We look among 10 crystals that contain magnesium for one whose bulk modulus is 57.8 GPa, to within 3.0 GPa. Each candidate is calculated separately with MACE-MPA-0 in MACE.

Earlier calculations give the formation energy for each candidate, as follows.

```
candidate,structure,formation energy (eV/atom)
Mg7Ti,Fm-3m,0.0969
Mg2CdCu3O6,Cm,-1.3424
MgAl7,P-6m2,0.0273
Mg2CdSnSe4,P4/mmm,-0.8033
Ba2MgAs2,Cmc2_1,-1.0252
Mg8Si2GeSn,I4/mmm,-0.1671
Mg3CdCu8,P-4m2,-0.1173
MgZn2Hg2S5,Imm2,-0.6483
MgGa4CdO8,R3m,-1.9997
Mg3Zn2CuO6,Cm,-1.9864
```

The choice is guided by earlier results for crystals that contain magnesium, in which a higher formation energy mostly meant a lower bulk modulus.

The first run, for Mg7Ti, gives 42.2 GPa.

Since that is too low, we pick a crystal with a lower formation energy, namely Mg8Si2GeSn at -0.1671 eV/atom. It gives 50.9 GPa.

The result is below the target, so we move to a lower formation energy. MgZn2Hg2S5 has -0.6483 eV/atom and gives 57.3 GPa.

That settles it. This crystal is the one looked for.